## Selecting from crystals that contain lithium by effective hole mass

The task is to find, among 9 crystals that contain lithium, one whose effective hole mass equals 2.3 mₑ within 0.1 mₑ. Calculations with mBJ in VASP are done one candidate at a time. The geometries were not relaxed with the same method. They had been relaxed with PBE in advance.

We begin with known results. Earlier calculations provide the minimum direct gap of each candidate, as listed below.

| candidate | minimum direct gap (eV) |
|---|---|
| Li2TaNbO6 (R-3) | 3.850 |
| NaLiTe2 (P6_3/mmc) | 0.491 |
| Li4PbSe2I2 (P4/mmm) | 1.447 |
| NaLiTa2O6 (R3) | 4.615 |
| LiCuHgI4 (P222) | 1.036 |
| Li2AlGaGe2 (R3m) | 0.491 |
| Li2HfWS6 (R3) | 1.098 |
| LiInO2 (Cmmm) | 3.210 |
| LiNbS3 (R3c) | 1.228 |

The choice is guided by a trend. For crystals that contain lithium, those with a larger minimum direct gap mostly show a larger effective hole mass.

1. The search starts with LiNbS3, which gives 0.9 mₑ.
2. Too low. We move to a larger minimum direct gap and select LiInO2, with 3.210 eV. There the value is 2.1 mₑ.
3. On a linear estimate, the target corresponds to a minimum direct gap of about 3.540 eV. The nearest remaining candidate is Li2TaNbO6, with a minimum direct gap of 3.850 eV. It yields 2.3 mₑ.

The search is complete after three runs. This is the crystal sought.